**Selecting among point defects in crystals that contain silicon by substitution energy**

Among 11 point defects in crystals that contain silicon, one is sought whose substitution energy is 2.264 eV, within 0.100 eV. Each candidate is calculated in turn, using SevenNet-l3i5 in SevenNet.

Below, the change in volume per atom of each candidate is given. All values stem from earlier calculations.

| candidate | crystal structure | defect | change in volume (%) |
|---|---|---|---|
| SrNbRu2Si2 | P4mm | Zr-doped, cell of 24 atoms | 0.703 |
| Si3N4 | P6_3/m | Al-doped, cell of 28 atoms | 1.506 |
| TiSiC2 | P3m1 | As-doped, −1.5% biaxial strain in the (0001) plane, cell of 32 atoms | 2.731 |
| Ta2Si | antifluorite | B-doped, cell of 24 atoms | −1.852 |
| Ti3NbSi8 | Cm | Hf-doped, cell of 24 atoms | 1.681 |
| ZnSiN2 | P3m1 | Sb-doped, +1.2% biaxial strain in the (0001) plane, cell of 36 atoms | 1.176 |
| ThRh2Si2 | I4/mmm | Bi-doped, cell of 25 atoms | 4.157 |
| Ti3PtSi4 | Pm | Ta-doped, cell of 32 atoms | 0.132 |
| Co4Si3Ge | R3 | Ni-doped, cell of 32 atoms | 0.294 |
| SiGe2 | P3m1 | As-doped, +4.5% biaxial strain in the (0001) plane, cell of 24 atoms | 0.290 |
| Si6GeC | P3m1 | As-doped, cell of 32 atoms | −0.145 |

Earlier work on point defects in crystals that contain silicon gives a rule. A larger change in volume per atom mostly means a higher substitution energy. The search follows this rule.

Hf-doped Ti3NbSi8 is the first candidate. Its substitution energy is 0.053 eV.

This is too low. So the next candidate should have a larger change in volume per atom. It is Bi-doped ThRh2Si2, with a change in volume per atom of 4.157 %. It gives 2.258 eV.

So this crystal meets the target of 2.264 eV. The search stops.